Selecting from crystals that contain aluminium by effective hole mass

Among 10 crystals that contain aluminium, we look for an effective hole mass of 0.22 mₑ, to within 0.02 mₑ, running LDA in CP2K for one candidate after another. Each candidate's band gap, known from earlier calculations, is shown in the table.

```
candidate           band gap (eV)
Y2ScAlN4 (Pmm2)               0.6
AlGaB2As4 (P-42m)             0.7
AlGa2Sb3 (I-4m2)              0.5
YAlN2 (C2/m)                  0.7
Al2Ga5InAs8 (Cm)              0.6
Al2GaInSb4 (Cm)               0.5
AlGa2AsP2 (I-4m2)             1.3
ScAlGaInN4 (Cm)               1.8
AlB5N6 (P-62m)                3.7
Al2Ga2SbAs3 (Cmm2)            0.5
```

Among crystals that contain aluminium, earlier results show that a larger band gap mostly goes with a larger effective hole mass, and the choice follows this.

First up: Al2Ga5InAs8, with an effective hole mass of 0.11 mₑ. Too low. Turning to a larger band gap, the next candidate is AlGa2AsP2 (1.3 eV), which gives 0.21 mₑ. This is the crystal that was looked for. It meets 0.22 mₑ, and the search needed two runs.